Finding the share of Si replaced by Ge that gives CoSi2 (fluorite) a set transverse speed of sound

Which share of Si replaced by Ge gives CoSi2 (fluorite) a transverse speed of sound of 2.6 km/s, within 0.1 km/s? Runs with PET-OMat-S in UPET 0.3.1 settle it. Calculations are limited to the settings 0, 25, 50, 75 and 100 %.

At 100 %, the first result is 2.4 km/s. The first run used an end setting of the range and its result was too low, so only settings on one side remain. The next is 50 %, which gives 2.9 km/s. A straight line through the last two runs reaches the target near 80 %. The nearest available setting is 75 %, which gives 2.6 km/s. The result is close enough to 2.6 km/s, and the search ends here.

The table lists all runs described above in the order in which they were made.

| share replaced (%) | transverse speed of sound (km/s) |
|---|---|
| 100 | 2.4 |
| 50 | 2.9 |
| 75 | 2.6 |